Which of the 14 lead-doped crystals reaches a substitution energy of 3.69 eV, within 0.30 eV? The candidates are calculated in turn with PBEsol, using VASP 6.6.1. The change in volume per atom of each candidate is known from earlier calculations and is listed in the following table.

<table>
<tr><th>candidate</th><th>crystal structure</th><th>defect</th><th>change in volume (%)</th></tr>
<tr><td>NaSn2</td><td>C2/m</td><td>Pb-doped, cell of 24 atoms</td><td>0.745</td></tr>
<tr><td>Ga2In5P7</td><td>Imm2</td><td>Pb-doped, cell of 28 atoms</td><td>1.702</td></tr>
<tr><td>AlPd</td><td>CsCl type</td><td>Pb-doped, cell of 32 atoms</td><td>2.662</td></tr>
<tr><td>Sb4Te3S3</td><td>P1</td><td>Pb-doped, cell of 30 atoms</td><td>1.156</td></tr>
<tr><td>MnGa2S4</td><td>I-4</td><td>Pb-doped, cell of 35 atoms</td><td>2.772</td></tr>
<tr><td>ZrMoN2</td><td>P-6m2</td><td>Pb-doped, cell of 36 atoms</td><td>1.868</td></tr>
<tr><td>Ga4SnO8</td><td>C2/m</td><td>Pb-doped, cell of 26 atoms</td><td>4.180</td></tr>
<tr><td>Al2O3</td><td>R-3c</td><td>Pb-doped, cell of 40 atoms</td><td>4.567</td></tr>
<tr><td>LuAgO2</td><td>R-3m</td><td>Pb-doped, cell of 28 atoms</td><td>1.254</td></tr>
<tr><td>MgSc2S4</td><td>spinel</td><td>Pb-doped, cell of 28 atoms</td><td>2.159</td></tr>
<tr><td>Pt2WMo</td><td>Pmm2</td><td>Pb-doped, cell of 32 atoms</td><td>1.548</td></tr>
<tr><td>ScInN2</td><td>Pmm2</td><td>Pb-doped, cell of 24 atoms</td><td>2.459</td></tr>
<tr><td>Ga3InN4</td><td>P3m1</td><td>Pb-doped, cell of 32 atoms</td><td>3.481</td></tr>
<tr><td>WMoSi4</td><td>I4_1/amd</td><td>Pb-doped, cell of 24 atoms</td><td>5.782</td></tr>
</table>

In earlier results for lead-doped crystals, the change in volume per atom and the substitution energy mostly rise together: a larger change in volume per atom goes with a higher substitution energy. This is used to select the next candidate.

1. The search opens with Pb-doped Ga2In5P7. Its substitution energy is 1.48 eV.
2. The result falls short of the target. The next candidate therefore has a larger change in volume per atom: Pb-doped MnGa2S4 (2.772 %), which gives 1.70 eV.
3. The value is below the target, which points to a larger change in volume per atom. Accordingly, Pb-doped Ga4SnO8 (change in volume per atom 4.180 %) is calculated and gives 3.95 eV.

With this value the target of 3.69 eV is met within the tolerance, and this crystal is taken as the one sought.